## Searching crystals that contain iron for a wanted density

The task is to find, among 11 crystals that contain iron, one with a density of 4.60 g/cm³ within 0.30 g/cm³. Each candidate is calculated in turn with PBEsol in the unnamed code.

For all candidates, the mean atomic mass is given below:

```
candidate	structure	mean atomic mass (u)
CrFeSe2	P-3m1	66
FeRh2Te4	P-1	110
MnFeB2	Pmn2_1	33
Fe6PdPt	P4/mmm	80
Li2FeCoO4	P2/m	24
Cs4Fe2S5	Cm	73
FeSe2	Pa-3	71
Mn3FeNi7Pt5	P2	100
Fe5CoNi2	Cmm2	57
MgHf2CdFe4Re4	P1	122
AlFeCo2	Heusler	50
```

Among crystals that contain iron, a higher mean atomic mass has mostly gone with a higher density in earlier results, so the search uses this as a guide. Starting with Fe5CoNi2, the result is 8.72 g/cm³. To bring the value down, Li2FeCoO4 is taken next, since its mean atomic mass is lower (24 u). The result is 4.78 g/cm³. Match found. The search is complete after two runs.